The density of crystals that contain tantalum and the choice of a candidate

Which of 14 crystals that contain tantalum has a density of 17.3 g/cm³, within 0.3 g/cm³? The density is calculated with EAM in LAMMPS for one candidate at a time. For all candidates, the mean atomic mass is known beforehand. It is listed below.

| candidate | mean atomic mass (u) |
|---|---|
| TaW (CsCl type) | 182.39 |
| TiTaW2 (P4/mmm) | 149.12 |
| TaW (P4/nmm) | 182.39 |
| ZrTa (R-3m) | 136.09 |
| Ta5W (P2/m) | 181.43 |
| TaW2Mo2 (Fmm2) | 148.11 |
| TaAu7 (Im-3m) | 194.97 |
| Ti5Ta (P-62m) | 70.05 |
| TaNi3 (Fm-3m) | 89.26 |
| TiTaW2 (Cmm2) | 149.12 |
| Ta2Ag (I4/mcm) | 156.59 |
| Ta4NiPt (I422) | 162.93 |
| TaW6 (R-3) | 183.43 |
| Ta4Co2WMo (P4/nmm) | 140.18 |

The choice of candidates rests on earlier results for crystals that contain tantalum: in these, a higher mean atomic mass usually comes with a higher density.

TaNi3 is taken first, with a result of 12.2 g/cm³. Too low a result calls for a higher mean atomic mass. The choice falls on Ta4Co2WMo, whose mean atomic mass is 140.18 u, and it gives 14.6 g/cm³. To raise the value, a crystal with a higher mean atomic mass is needed. Ta4NiPt, with 162.93 u, gives 16.3 g/cm³. A straight line through the last two results suggests a mean atomic mass near 176.31 u. Ta5W, at 181.43 u, is the nearest remaining candidate and yields 17.1 g/cm³. The value matches 17.3 g/cm³ within the tolerance, so this is the crystal sought.